Among 11 crystals of four elements, one with a transverse speed of sound of 4.0 km/s, within 0.1 km/s, is sought. Calculations use SevenNet-0+D3(BJ) in SevenNet, one candidate per run.

For each candidate, mean nearest-neighbour distance is already available from earlier calculations:

| candidate | structure | mean nearest-neighbour distance (Å) |
|---|---|---|
| Mg2ZrTi3O10 | Cm | 1.9222 |
| ZnAl2SiAs4 | I-42m | 2.4041 |
| Al2GaB3N6 | Cm | 1.6613 |
| Sb2As2Te5Se | R3m | 2.9122 |
| Mg2TiSiO6 | R3 | 1.8614 |
| Sr2NiSeO6 | I4/m | 2.0124 |
| SiSnN2O | Cc | 1.7416 |
| MgSc4ZnO8 | F-43m | 2.0532 |
| ScAlIn2O6 | C2/m | 1.9684 |
| Mg2HgSeS2 | Imm2 | 2.4851 |
| In4SiGe3O14 | R-3m | 1.9290 |

For crystals of four elements, earlier results show that those with a larger mean nearest-neighbour distance mostly have a lower transverse speed of sound. The next candidate is chosen on this basis. First run: Al2GaB3N6, giving 5.3 km/s. Since the value exceeds the target, MgSc4ZnO8 is chosen next for its larger mean nearest-neighbour distance of 2.0532 Å. Result: 4.0 km/s. The target of 4.0 km/s is met by this crystal, and the search stops here.